### Matching a required transverse speed of sound within a set of crystals of space group P-3m1

Let us find, among 11 crystals of space group P-3m1, one whose transverse speed of sound is 1.89 km/s within 0.07 km/s. We calculate the candidates one by one with PET-OMAD-S in UPET. Here is the volume per atom of each candidate, taken from earlier calculations.

```
candidate     volume per atom (Å³)
SnPb2Se3                      27.7
Li2MgAg3                      16.0
CaMg2SbAs                     25.3
Hf4Mo2CN5                     10.9
Ta2Nb2BC                      14.1
Ta5NbC6                       11.0
Ti3Ta3Cu2Ru4                  14.7
Sr2CaSe3                      28.2
CsAu3Se2                      29.8
Mg3P2                         19.2
Nb2C                          13.8
```

Earlier results for crystals of space group P-3m1 show that those with a larger volume per atom mostly have a lower transverse speed of sound. We use this to guide the choice. We start with Li2MgAg3, which gives 1.62 km/s. Since the result is too low, Ta2Nb2BC comes next. Its volume per atom of 14.1 Å³ is smaller. The calculation gives 2.68 km/s. Using a linear estimate through the last two points, we aim for a volume per atom of about 15.5 Å³. That leads us to Ti3Ta3Cu2Ru4, with 14.7 Å³, and the result is 1.93 km/s. This crystal fits the target, and the search is done.